The question was at which pressure the volume per atom of MgTiO3 (P4mm) reached 10.959 Å³, within 0.060 Å³. It was answered with PBEsol calculations in ABINIT. Runs were available for 0, 2.5, 5 and 10 GPa, and only for these.

The search began at 0 GPa, which gave 12.201 Å³. It is known that pressure lowers the volume per atom. With the value too high, 2.5 GPa was chosen next and gave 11.783 Å³. Moving in the same direction, the next run was at 10 GPa, which gave 10.943 Å³. This was within the tolerance, and the search ended after three runs. By interpolating between the runs, the setting for exactly 10.959 Å³ was estimated at about 9.86 GPa.